## Choosing the pressure for a target lattice parameter a in ScAlP2 (P3m1)

For ScAlP2 (P3m1), we search for the pressure that gives a lattice parameter a of 4.0081 Å, with a tolerance of 0.0040 Å. The calculations use PET-OMat-S in UPET. The available settings are 0, 1, 2 and 4 GPa. Nothing in between can be computed.

At 0 GPa, our first calculation gives 4.0295 Å. We know that pressure usually shortens the lattice parameters. With the current value too high, that points towards 2 GPa, and the run there gives 3.9853 Å.

A linear estimate from the last two runs points to about 1.0 GPa. We take 1 GPa, the closest available setting, and get 4.0065 Å. That falls within the tolerance, so the search is finished.